For 13 crystals that contain tellurium, the bulk modulus is computed candidate by candidate with PBEsol in VASP until one reaches 66.8 GPa within 1.0 GPa.

The volume per atom of the candidates, known from previous calculations, is listed below.

```
candidate,structure,volume per atom (Å³)
CdTe,P6_422,30.4
Zn2TeSe,Pmc2_1,25.1
Li3NbTe3Se,R3m,33.0
LiIn2AgTe4,I-4,32.7
ZnTe,P6_222,25.1
Hg3PbTe4,Pm-3m,28.7
ZnTe,P6_422,25.1
NaInTe2,R-3m,29.7
Cd2TeSe,I-42d,31.1
Cd4Te2SeS,Pm,30.2
Ge4Te3Se,Pm-3m,24.7
GaCuHg2Te4,I-4,30.4
Be4Te3S,P-43m,19.9
```

Previous results for crystals that contain tellurium establish a tendency for the bulk modulus to be lower where the volume per atom is larger. The search makes use of this.

The first calculation, for NaInTe2, yields 32.0 GPa. The last value lies below the target. Moving to a smaller volume per atom, Be4Te3S (19.9 Å³) is calculated, and 66.8 GPa is obtained. With this result, the crystal matching the target of 66.8 GPa is found.